This section searches 9 elemental crystals for one whose Young's modulus equals 1095 GPa, allowing a deviation of 10 GPa. Each candidate is calculated separately in UPET 0.3.1 with PET-OMat-S.

Previous calculations have established the mean nearest-neighbour distance of each candidate. The table below presents these values.

<table>
<tr><th>candidate</th><th>mean nearest-neighbour distance (Å)</th></tr>
<tr><td>Ge (diamond)</td><td>2.4978</td></tr>
<tr><td>Ir (hcp)</td><td>2.7316</td></tr>
<tr><td>Hf (hcp)</td><td>3.1316</td></tr>
<tr><td>Sb (bcc)</td><td>3.2843</td></tr>
<tr><td>C (Ia-3)</td><td>1.4660</td></tr>
<tr><td>V (bcc)</td><td>2.5939</td></tr>
<tr><td>Ta (bcc)</td><td>2.8727</td></tr>
<tr><td>Y (fcc)</td><td>3.5758</td></tr>
<tr><td>Be (hcp)</td><td>2.2038</td></tr>
</table>

As earlier results for elemental crystals show, those with a larger mean nearest-neighbour distance mostly have a lower Young's modulus, and this relationship informs the order in which candidates are examined.

The search begins with Ta, for which the calculation gives 97 GPa.

To raise the result, a candidate with a smaller mean nearest-neighbour distance is selected, namely C (1.4660 Å). It yields 1093 GPa.

As this value is within the tolerance of the target, the search is concluded, and this crystal is the one sought.